At what biaxial strain in the (0001) plane does the band gap of MgI2O6 (P3) come to 4.581 eV, within 0.006 eV? This is answered by calculations with HSE06@PBE, carried out in GPAW. Before these calculations, all structures were relaxed with a different method, PBE+D3(BJ). Within this data set, results can only be looked up at -1.6, -0.8, 0, +0.8 and +1.6 %.

The first run, at 0 %, gives 4.594 eV. That is too high, but one result alone does not tell which way to move. So the next run is at +1.6 %, which gives 4.648 eV.

This step went the wrong way. Trying -0.8 %, on the other side, gives 4.565 eV. The search stops here without a setting that fits. The neighbouring settings -0.8 % and 0 % give results on both sides of 4.581 eV, but both are outside the tolerance. The closer of the two is 0 %, with 4.594 eV. A straight line between them suggests about -0.36 % as the point where the target would be met.